This search determines the thickness of a film with (11-20) faces that brings the mean nearest-neighbour distance of NiTeSe (P3m1) to 2.3273 Å, within 0.0010 Å. Calculations use LDA and are performed in CP2K. Runs are available only at the following settings: 3.7, 5.6, 7.4 and 9.3 Å.

The first run is made at 7.4 Å and gives 2.3481 Å. Since the value exceeds the target and a single point gives no slope, a run at 5.6 Å follows. Result: 2.3464 Å.

The target has not yet been reached in the direction of the last step, so the setting is moved further, to 3.7 Å. Result: 2.3277 Å. This meets the target within the tolerance, which concludes the search.

Each run described above appears below, ordered by time of execution.

| thickness (Å) | mean nearest-neighbour distance (Å) |
|---|---|
| 7.4 | 2.3481 |
| 5.6 | 2.3464 |
| 3.7 | 2.3277 |